**Determination of the strain along [11-20] under uniaxial stress at which GaN (wurtzite) attains a target transverse strain**

For GaN (wurtzite), the strain along [11-20] under uniaxial stress giving a transverse strain of -0.13 %, with a tolerance of 0.03 %, was searched for. The calculations were carried out at the Stillinger-Weber level using LAMMPS. Runs are available at -1, -0.5, +0.5 and +1 % only.

A first calculation was made at -1 %, yielding 0.28 %. So far the result is too high. It is known that a crystal that is stretched in one direction usually shrinks across it. Accordingly, +0.5 % is chosen as the next setting, and -0.14 % is obtained. The tolerance is met, and the search is concluded with two runs in total. Interpolation between the runs places the exact target of -0.13 % at about +0.464 %.